**Screening of films that contain selenium for a prescribed ionisation energy**

Among 13 films that contain selenium, a crystal with an ionisation energy of 5.72 eV (tolerance 0.05 eV) is sought. Each candidate is calculated separately with PBEsol in VASP 6.6.1.

Earlier calculations give the following values of mean nearest-neighbour distance for the candidates.

```
candidate,crystal structure,film,mean nearest-neighbour distance (Å)
KSeCN(010),Pbcm,13.4 Å,1.760
ZnHgSeS(11-20),R3m,6.0 Å,2.379
ZnCdSe2(11-20),P3m1,8.3 Å,2.453
ZnIn2Se4(101),I-42m,10.2 Å,2.470
Li2Se(111),antifluorite,17.2 Å,2.556
CrAgTeSe(11-20),R3m,6.5 Å,2.440
MgZnSe2(11-20),–,"8 Å, Se at the surface",2.434
Bi2Se3(100),Pnma,5.8 Å,2.746
Hf3Sn3Se4O8(010),–,"7 Å, Se at the surface",2.144
Sb2Te2Se(010),C2/m,6.3 Å,2.725
SnPb2TeSe2(010),Imm2,9.3 Å,2.944
SrMgSe2(110),P4/mmm,11.8 Å,2.791
Cd4HgSe4S(11-20),R3m,6.4 Å,2.561
```

For films that contain selenium, earlier results indicate that mean nearest-neighbour distance and ionisation energy mostly move in opposite directions: a larger mean nearest-neighbour distance goes with a lower ionisation energy. This relation is used to select candidates. Run 1, Bi2Se3(100): 5.47 eV. To raise the result, Cd4HgSe4S(11-20) is chosen, whose mean nearest-neighbour distance is smaller (2.561 Å). Its value is 5.57 eV. Joining the last two results by a straight line gives a mean nearest-neighbour distance of about 2.284 Å for the target. The closest candidate left is ZnHgSeS(11-20), at 2.379 Å, which yields 5.68 eV. The search is complete: the crystal sought has been identified after three runs.